# Searching among crystals of space group Pm for a wanted density

My aim was to find a crystal among 9 crystals of space group Pm with a density of 5.897 g/cm³, allowing a deviation of 0.090 g/cm³. Each candidate was calculated separately with rev-vdW-DF2 in VASP 6.6.1. The table below lists the mean atomic mass of each candidate, which was already known.

```
candidate	mean atomic mass (u)
Mn2Ge2TeSe3	77
MgPbSeS	86
W2Mo2TeSe7	103
ReMo3TeSe2S5	77
Re4Te5Se3	135
Pb8Te2Se5S	146
Sn8Se7S	96
Ge2Sn6Te2Se5S	96
B2PN	17
```

For crystals of space group Pm, earlier results suggest that the density is mostly higher when the mean atomic mass is higher. I used this rule to pick candidates.

I began the search with Mn2Ge2TeSe3 and obtained 5.786 g/cm³. Because the result was too low, I looked for a higher mean atomic mass and chose MgPbSeS at 86 u. I got 5.737 g/cm³. For MgPbSeS, the value went in the wrong direction, which shows that the mean atomic mass alone does not decide the result. I kept on with the search. Since the result was below the target, I moved to a higher mean atomic mass and tried Sn8Se7S (96 u), which gave 5.921 g/cm³. This crystal is the one I was looking for, so the search ended there.